The aim is to find the pressure at which the lattice parameter c of Ti4Co7Si3Ge3 (R3m) reaches 6.481 Å, to within 0.004 Å. This is determined from calculations with PBEsol in VASP. Runs can be carried out at 0, 2, 4 and 8 GPa, and nowhere in between.

A first run at 2 GPa yields 6.471 Å. At this stage the result is too low. It is known that pressure usually shortens the lattice parameters, so the search moved to 0 GPa, which gave 6.492 Å. No available setting reaches 6.481 Å within the tolerance. The adjacent settings 0 GPa and 2 GPa give results on either side of it. Setting 2 GPa is the closer, with 6.471 Å, and a linear estimate between the two gives about 1.0 GPa.